Search among crystals that contain titanium for a wanted density

The task was to find which of 10 crystals that contain titanium had a density of 7.442 g/cm³, within 0.100 g/cm³. The density was calculated with CHGNet 0.3.0 in the chgnet package for one candidate at a time. The following table lists the mean atomic mass, already known for each candidate.

| candidate | mean atomic mass (u) |
|---|---|
| Ti2Sn3O10 (Cmmm) | 41 |
| Sr2TiMoO6 (I4/m) | 42 |
| TiAg2WO6 (R3) | 54 |
| SrTiAl2O6 (P4/mmm) | 29 |
| ZrTi3NbN5 (I4mm) | 40 |
| Ti3SiO8 (C2/m) | 25 |
| TiVO4 (Cmmm) | 27 |
| TiHgO3 (Imma) | 59 |
| BaTiO3 (R3m) | 47 |
| HfTi3O8 (C2/m) | 38 |

We used a trend seen in earlier results for crystals that contain titanium: a higher mean atomic mass mostly went with a higher density. BaTiO3 was taken first, and its density came out at 5.712 g/cm³. The result was below the target, and we moved to a higher mean atomic mass with TiHgO3 (59 u), which gave 8.394 g/cm³. A linear estimate from the last two results placed the target near a mean atomic mass of 55 u. The closest remaining candidate was TiAg2WO6 (54 u), which gave 7.460 g/cm³. This crystal met the requirement, and no further candidates were checked.